I need the biaxial strain in its plane at which ZrHf2Se4S2 (single layer) has an electron affinity of 5.11 eV, with a tolerance of 0.01 eV. To find it I ran PBE calculations in the unnamed code at several settings. I can run the calculation at -2, -1, 0, +1 and +2 % and at no other setting.

Starting point: 0 %, with a result of 5.08 eV. This is below the target, but one run alone does not show the trend. The second run, at +1 %, gives 5.05 eV.

From the last two runs, a linear estimate points to about -1.0 %, so I chose -1 % as the nearest available setting. It gives 5.11 eV. This is close enough to the target of 5.11 eV, and the search ends after three runs.